This memo tracks a search: for Ga2BiSbTe6 (single layer), what biaxial strain in its plane brings the mean nearest-neighbour distance to 2.7603 Å within 0.0020 Å? Each run uses MACE-MPA-0 in MACE 0.3.16. For this study, runs are limited to 0, +1.5, +3 and +6 %, with nothing in between.

We start at 0 % and get 2.7221 Å. So far the result is too low. We know that stretching a crystal usually moves its atoms apart, so that points to +1.5 % as the next setting. It gives 2.7320 Å. A linear estimate from the last two points puts the target near +5.8 %, so we run the closest setting, +6 %, and get 2.7591 Å. Close enough to the target of 2.7603 Å, so we are done after three runs.